For Ga2SeS (P6_3mc), the strain along [1-100] under uniaxial stress that gives a transverse strain of -0.39 % within 0.05 % is determined with SevenNet-l3i5+D3(BJ), using SevenNet. Only the settings -2, -1, +1 and +2 % are available for runs.

A first run is made at -1 % and gives 0.28 %. Because a crystal that is stretched in one direction usually shrinks across it, and the value so far is too high, the search was moved to +1 %. A value of -0.28 % was found.

The change was in the right direction but too small. A further step to +2 % is made and gives -0.55 %. -0.39 % is bracketed by the results for +1 % and +2 %, two neighbouring settings, but neither result is within the tolerance, so no setting is found. The nearest result, -0.28 %, was obtained for +1 %. Interpolation along a straight line between the two gives about +1.4 %.